The question was at which biaxial strain in the (100) plane the mean nearest-neighbour distance of GaAlN2 (Cm) comes to 1.913 Å, within 0.001 Å. We answered it with PBEsol calculations in VASP 6.6.1. Only the settings -0.75, 0, +0.75 and +1.5 % can be computed.

The initial run at 0 % resulted in 1.905 Å.

So far the result is too low. It is known that stretching a crystal usually moves its atoms apart. The search therefore moves to +1.5 %. There the value is 1.920 Å.

A linear estimate from the last two runs places the target near +0.80 %. We used the nearest available setting, +0.75 %, and obtained 1.913 Å.

This meets the tolerance. In total, the search required three runs.